**Finding the number of layers that gives ZrSeS (P3m1) a chosen band gap**

Here the task is to find the number of layers that brings the band gap of ZrSeS (P3m1) to 0.468 eV, with a tolerance of 0.009 eV. The runs are done with PBE+D3(BJ) in GPAW 26.7.0. I can only run the calculation at 1, 2, 3 and 5 layers, so I will restrict the search to these settings.

To start, I take 1 layer and get 0.615 eV. My first run used a setting at one end of the range, and the value came out too high. That leaves settings on one side only, so I try 3 layers next, which gives 0.472 eV. That is within the tolerance, so I stop here.